Target: change in volume per atom of SrCd3F8 (Pm-3m) equal to -4.21 %, tolerance 0.30 %. Variable: pressure. Method: PBEsol. Program: VASP. Runs are available only at the following settings: 2, 4, 6 and 8 GPa.

Run 1, at 6 GPa: -5.19 %.
This is below the target. One run does not show in which direction to move, so a second run is made at 2 GPa. It gives -1.90 %.
A straight line through the two most recent results crosses the target at approximately 4.8 GPa. Calculated at 4 GPa: -3.63 %.
Result of the search: no suitable setting. The target value -4.21 % lies between the results for the neighbouring settings 4 GPa and 6 GPa. Of these, 4 GPa is closer, at -3.63 %. Interpolating linearly between them places the target near 4.7 GPa.